Using LDA in VASP, we look for the biaxial strain in the (001) plane that brings the volume per atom of Ca2CuCl2O2 (I4/mmm) to 14.742 Å³, within 0.020 Å³. You may choose only among -1, 0, +1 and +2 %, since no other settings can be run.

A first calculation at +1 % yields 15.031 Å³. To correct a value that is too high, we use the fact that stretching a crystal usually gives it more volume. This leads to 0 %, and the run gives 14.883 Å³. If we draw a straight line through the last two results, it meets the target at roughly -1.0 %. We use the closest setting, -1 %, and obtain 14.755 Å³. Since this is close enough to 14.742 Å³, the search is complete.